Which of 12 crystals of space group P-4m2 that contain phosphorus has a maximum zone-centre phonon frequency without LO shift of 350.13 cm⁻¹, to within 10.00 cm⁻¹? We calculate the maximum zone-centre phonon frequency without LO shift with MACE-MPA-0 in MACE, one candidate at a time. For reference, the table below lists the bulk modulus of every candidate, taken from earlier calculations.

| candidate | bulk modulus (GPa) |
|---|---|
| Al2AsP | 91.73 |
| Al3CuP2S2 | 83.49 |
| AlBP2 | 79.95 |
| In3AgP2Se2 | 50.67 |
| InB3P4 | 107.63 |
| B2AsP | 165.86 |
| In2SbP | 49.17 |
| Al2SbP | 72.02 |
| Ga3BP2N2 | 92.92 |
| AlInSbP | 57.98 |
| Al3BP2N2 | 125.59 |
| In4SbAsP2 | 54.56 |

For crystals of space group P-4m2 that contain phosphorus, previous results suggest that the maximum zone-centre phonon frequency without LO shift is mostly higher where the bulk modulus is higher. The choice is guided by this.

For the first candidate, AlBP2, the calculation gives 455.47 cm⁻¹. The result lies above the target. We therefore move to In2SbP, with a lower bulk modulus of 49.17 GPa, and obtain 271.55 cm⁻¹. Fitting a straight line to the last two results gives a bulk modulus of about 62.32 GPa for the target. The best match left is AlInSbP, with 57.98 GPa, and it gives 349.04 cm⁻¹. Since the result lies within the tolerance, this is the crystal sought and no further candidates need checking.